For B2PN (P3m1), the pressure is sought at which the band gap comes to 0.602 eV, with a tolerance of 0.007 eV. Each run is an rSCAN calculation in Quantum ESPRESSO 7.5. Before these calculations, all structures were relaxed with r2SCAN. Calculations are available only at 0, 1.5, 3 and 4.5 GPa.

At 0 GPa, the starting point, the value is 0.738 eV. A value that is too high at the extreme setting of the range leaves only one direction open. The search continued with 1.5 GPa and obtained 0.691 eV. From a linear estimate through the last two points, the target lies at about 4.3 GPa. The next run therefore uses 4.5 GPa and gives 0.600 eV. With this result inside the tolerance, the search is complete.